We want the pressure at which TaNb2CN2 (C2/m) has a volume per atom of 10.7 Å³, within 0.1 Å³. The calculations for this are done with MACE-MPA-0 in MACE 0.3.16. We can only run the calculations at the following settings: 0, 4, 8 and 12 GPa. Values in between are not available.

The first run, at 0 GPa, gives 11.1 Å³. Our result is too high, so we need to move the setting. We know that pressure lowers the volume per atom. That points us to 8 GPa, which gives 10.9 Å³.

The value moved towards the target but did not reach it, so we continue to 12 GPa and get 10.7 Å³. We have hit the target of 10.7 Å³ closely enough, so no more runs are needed. In total the search took three runs.